## Screening crystals of space group P4/mmm by longitudinal speed of sound

Here we go through 17 crystals of space group P4/mmm, calculating the longitudinal speed of sound of one at a time with SevenNet-l3i5 in SevenNet, until one reaches 5.34 km/s within 0.09 km/s.

Earlier calculations give the mean nearest-neighbour distance for every candidate, as listed here.

| candidate | mean nearest-neighbour distance (Å) |
|---|---|
| CaHfSO2 | 2.318 |
| NbCo2Rh | 2.622 |
| BaZrAl2O6 | 2.018 |
| CsLiTa2O6 | 2.187 |
| Ca6SiSnO2 | 2.587 |
| BaHf2PbO6 | 2.257 |
| VAl2Ge | 2.754 |
| Sr2Ti2O5 | 2.140 |
| V2MnFe | 2.483 |
| Sr2TiNbO6 | 2.153 |
| Ca3ZnO4 | 2.249 |
| Sr2CaSn3O9 | 2.213 |
| ZrHfN2 | 2.286 |
| CsLaBi2O7 | 2.264 |
| Ba2ScTaO6 | 2.191 |
| Mg2ZrHfO6 | 2.213 |
| LiLaTi2O6 | 2.093 |

For crystals of space group P4/mmm, earlier results suggest that as the mean nearest-neighbour distance rises, the longitudinal speed of sound tends to fall. That helps in choosing which candidate to try.

For BaZrAl2O6, the first candidate, the longitudinal speed of sound is 7.49 km/s.

The result is above the target. Next is Ca6SiSnO2, with a larger mean nearest-neighbour distance of 2.587 Å, which gives 5.82 km/s.

A linear estimate from the last two results places the target near a mean nearest-neighbour distance of 2.751 Å. The closest remaining candidate is VAl2Ge, with 2.754 Å. It gives 5.42 km/s.

This crystal meets the target of 5.34 km/s, so the search stops after three runs.